Calculations with PBEsol, run in the unnamed code, are used to find the biaxial strain in the (0001) plane that brings the density of W2MoN3 (P-6m2) to 14.356 g/cm³, allowing 0.040 g/cm³ either way. Any answer has to come from a short list, since runs are available at -2, -1, 0, +1 and +2 % and nowhere in between.

A first calculation at +1 % comes out at 13.775 g/cm³. So far the value is too low. Since stretching a crystal usually lowers its density, the next setting to try is 0 %, which gives 13.954 g/cm³.

A linear estimate from the last two runs points to roughly -2.2 %, so the next run is at -2 %, the nearest available, giving 14.331 g/cm³. That lies within the tolerance, and no further runs are needed.

Here, for completeness, are all the calculations in the order they were done.

| strain (%) | density (g/cm³) |
|---|---|
| 1 | 13.775 |
| 0 | 13.954 |
| -2 | 14.331 |